# Finding a wanted effective hole mass among crystals of 5 elements

Find one of 11 crystals of 5 elements whose effective hole mass is 0.571 mₑ, within 0.060 mₑ. You compute the candidates one after another using PBEsol in GPAW. Earlier calculations give the band gap for every candidate. We collect these values in the following table.

```
candidate	band gap (eV)
CaZrTiPbO6 (Pmm2)	2.261
Cs2SnPbBrCl5 (I4mm)	1.187
Zn2Cd2TeSeS2 (Fmm2)	0.695
ZrHfSi2Ge4O16 (C2/m)	1.698
CsRbSnPbCl6 (P2/m)	1.373
Na8Tl2Br2Cl7F (Pm)	3.066
ZnBeGaCuS4 (I-4)	1.857
Ge2Pb4TeSe4S (Amm2)	0.473
Mg2ZnCdS3O (Pm)	1.215
HfSi2Ge2SnN8 (P1)	1.471
Mg5ZnHg2Te4S4 (P1)	0.407
```

Among crystals of 5 elements, those with a larger band gap mostly have a larger effective hole mass in earlier results, and this guides our choice.

First you compute CsRbSnPbCl6 and get 0.188 mₑ.

That is too low, so the next candidate has a larger band gap: ZnBeGaCuS4, with 1.857 eV. It gives 0.504 mₑ.

Too low, so you choose CaZrTiPbO6, whose band gap is larger at 2.261 eV. The calculation gives 0.531 mₑ.

The value is close enough to 0.571 mₑ, so this crystal is the answer.